## Which of the crystals of space group Pm has the wanted effective electron mass

Which of 14 crystals of space group Pm gives an effective electron mass of 0.102 mₑ? We accept results within 0.020 mₑ. Calculations use r2SCAN in VASP, one candidate at a time.

Earlier calculations cover the band gap of each candidate. The values are collected in this table.

| candidate | band gap (eV) |
|---|---|
| Ga3In2B3N8 | 0.739 |
| SiSn5N8 | 0.941 |
| B12BiSb2As3P6 | 0.688 |
| Al8Sb3As2P3 | 0.966 |
| Zn5Cd3O8 | 0.366 |
| LaLuAl2O6 | 2.693 |
| Si3Ge2CN8 | 1.894 |
| ZrSi7C8 | 1.679 |
| Bi4Se4IBr3 | 1.752 |
| Si3Ge3N8 | 3.867 |
| Rb4ZnHgCl8 | 3.520 |
| In3BN4 | 0.457 |
| Ge3Sn3N8 | 1.135 |
| Zn4SeS3 | 2.397 |

Earlier results for crystals of space group Pm show a trend. Those with a larger band gap mostly have a larger effective electron mass. We use this to guide the choice.

The search begins with Al8Sb3As2P3, which gives 0.296 mₑ. Too high. We move to a smaller band gap and try Zn5Cd3O8 (0.366 eV). The result is 0.100 mₑ. The result is close enough to the target. So this crystal is the one we wanted.